Calculations with PBEsol, run in VASP 6.6.1, were used to find the share of Te replaced by S that brings the volume per atom of MgZnCd2Te4 (I-4) to 31.138 Å³, allowing a deviation of 0.500 Å³. For this question the available runs cover 0, 25, 50, 75 and 100 % only.

The opening run is made at 100 % and comes out at 22.700 Å³. The opening run sat at the end of the available range and fell short of the target. Only one direction is left to try, so 50 % follows, with a result of 27.077 Å³.

A linear estimate from the last two results puts the target near 4 %, so the next run is at 0 %, the closest setting available, and gives 32.322 Å³. The target lies between the results at 0 % and 50 %, so the next run is at 25 %, between the two, and gives 29.614 Å³. No available setting reaches the target of 31.138 Å³ within the tolerance. It falls between the results of the neighbours 0 % and 25 %, of which 0 %, with 32.322 Å³, is the closer. Joining the two results with a straight line puts the target at approximately 11 %.

All runs from the steps above are collected in the table below, kept in the order in which they were done.

```
share replaced (%)	volume per atom (Å³)
100	22.700
50	27.077
0	32.322
25	29.614
```